At which biaxial strain in the (111) plane does the birefringence of SiC (zinc blende) reach 0.0367, within 0.0040? Calculations with PBE in VASP answer this. At settings other than -2, -1, 0, +1 and +2 %, no runs can be done.

At 0 %, the first run gives 0.0000.
With the value below target and no direction yet known, a run at +1 % follows and yields -0.0188.
From the last two results, a straight line suggests roughly −2.0 %. The nearest choice is −2 %, which gives 0.0341.
Target reached: −2 % gives 0.0341, close enough to 0.0367, after three runs in all.

Below, the runs appear in the sequence in which they were carried out.

```
strain (%)  birefringence, extraordinary less ordinary index
0                                                     0.0000
1                                                    −0.0188
−2                                                    0.0341
```